## Tuning the mean nearest-neighbour distance of CoSb2 (P2_1/c) through the strain along [100] under uniaxial stress

The target for CoSb2 (P2_1/c) is a mean nearest-neighbour distance of 2.5025 Å, within 0.0007 Å. The setting to find is the strain along [100] under uniaxial stress, and PBEsol calculations in VASP are used for it. Calculations can be done at -2.4, -1.2, 0, +1.2 and +2.4 % and at no other setting.

Run one is at −1.2 % and yields 2.4979 Å. So far the result is too low. We know that stretching a crystal usually moves its atoms apart. That points to 0 %, which gives 2.5012 Å. The last step helped but fell short, so we go on to +1.2 %, which gives 2.5046 Å. The search ends without a match. The target of 2.5025 Å falls between the results for 0 % and +1.2 %, two neighbouring settings, and neither result is close enough. 0 % comes nearest with 2.5012 Å. Interpolating linearly puts the target at about +0.5 %.